The question for InN (zinc blende) is at which share of N replaced by As its mean nearest-neighbour distance reaches 2.646 Å, within 0.020 Å. We answer it with PET-MAD-S 1.6 calculations in UPET 0.3.1. For this study, runs are limited to 0, 25, 50, 75 and 100 %, with nothing in between.

We start at 0 % and get 2.164 Å. Too low at the very first setting, which was already at the edge of the range. So the search can only continue on one side, and 50 % is the next stop. It returns 2.329 Å. That moved toward the target but fell short, so we push on to 75 % and get 2.387 Å. Right direction, not enough distance. The next run is further on, at 100 %, and gives 2.643 Å. That result is within the tolerance, which wraps up the search after four runs.